A target ionisation energy among films that contain selenium

Which of 12 films that contain selenium has an ionisation energy of 5.181 eV, within 0.060 eV? We calculate the ionisation energy for one candidate at a time with HSEsol in VASP 6.6.1. The calculations start from structures that had already been relaxed with PBE.

Before starting, we gather the band gaps of the candidates from earlier calculations, as shown in the table below.

```
candidate          crystal structure    film  band gap (eV)
Mg3SeO2(11-20)                 P-3m1   9.9 Å            0.6
Sb2Te2Se(010)                     Cm   8.4 Å            1.4
GaCuSe2(110)                   I-42d  12.0 Å            1.8
SnPb2SeS2(11-20)                P3m1   8.5 Å            1.6
CdHgSeS(11-20)                  P3m1   6.5 Å            2.2
HgCdSe2(11-20)                  P3m1   4.4 Å            2.5
Ge2SnTeSe2(11-20)               P3m1   6.2 Å            1.0
Hg2TeSe(11-20)                  P3m1   9.1 Å            1.3
BiSb3Te3Se3(010)                  Cm   8.3 Å            1.4
Mg4Te3Se(010)                     Cm  11.3 Å            3.2
SnPb4SeS4(100)                  I4mm   4.3 Å            2.2
Bi2SeO2(101)                  I4/mmm  11.2 Å            2.0
```

Among films that contain selenium, a larger band gap has mostly gone together with a higher ionisation energy in earlier results. This helps us decide which candidate to try.

Starting with HgCdSe2(11-20), we get 6.344 eV.

Too high, so we move to a smaller band gap and try Hg2TeSe(11-20) (1.3 eV). Its result is 5.856 eV.

That is too high, so next comes a crystal with a smaller band gap: Mg3SeO2(11-20), whose band gap is 0.6 eV. It gives 4.361 eV.

Drawing a straight line through the last two points, we expect the target at a band gap of roughly 1.0 eV. Ge2SnTeSe2(11-20), with 1.0 eV, is nearest among those left. Its result is 5.222 eV.

Its value matches the target of 5.181 eV within the tolerance, so this is the crystal the search was meant to find.